From 10 films with (100) faces, a crystal with a density of states near the Fermi level of 0.872 states/eV per atom, within 0.020 states/eV per atom, was sought. Each candidate was calculated individually with LDA in the unnamed code.

Previously calculated values of the mean nearest-neighbour distance for the candidates are summarised below.

| candidate | crystal structure | film | mean nearest-neighbour distance (Å) |
|---|---|---|---|
| WMoSi4(100) | Cmmm | 6.7 Å | 2.5297 |
| TiVO4(100) | Cmmm | 9.6 Å | 1.8349 |
| Li2FeNiO4(100) | I-4m2 | 5.9 Å | 1.8806 |
| TiGe2(100) | Fddd | 6.2 Å | 2.5181 |
| Hf4CN2(100) | I4/mmm | 11.2 Å | 2.1905 |
| Nb2MoN3(100) | Cmcm | 4.4 Å | 2.0160 |
| SrLaCuO4(100) | I4mm | 7.6 Å | 2.0546 |
| Ti2Ta5W7(100) | – | 11 Å, Ti at the surface | 2.6736 |
| NiGe(100) | – | 8 Å, Ge at the surface | 2.3219 |
| AlNi3Ge2(100) | – | 8 Å, Al at the surface | 2.3106 |

Earlier results for films with (100) faces showed that those with a larger mean nearest-neighbour distance mostly had a higher density of states near the Fermi level. This guided the choice of candidates.

For Hf4CN2(100), the first crystal calculated, the result was 0.490 states/eV per atom. The next candidate, Ti2Ta5W7(100), was chosen for its larger mean nearest-neighbour distance of 2.6736 Å, because the previous value was too low. It gave 1.087 states/eV per atom. A linear estimate from the two most recent results put the target near a mean nearest-neighbour distance of 2.4996 Å. The closest remaining candidate was TiGe2(100), with 2.5181 Å, which yielded 0.882 states/eV per atom. With this result, the crystal that was looked for had been found.